### Control of mean nearest-neighbour distance in CuPd (CsCl type) by thickness of a film with (110) faces

For CuPd (CsCl type), the thickness of a film with (110) faces is varied until the calculated mean nearest-neighbour distance equals 2.522 Å within 0.001 Å. All runs use MEAM in LAMMPS 22 Jul 2025. Only the following settings can be evaluated: 6.3, 10.5, 14.7 and 18.8 Å.

The first run, at 10.5 Å, gives 2.507 Å.

Since the result falls short of the target and the direction is not yet known, a further run is made at 14.7 Å, giving 2.516 Å.

The direction was correct but the step too short. Continuing to 18.8 Å gives 2.522 Å.

The result is close enough to the target, and the search stops after three runs.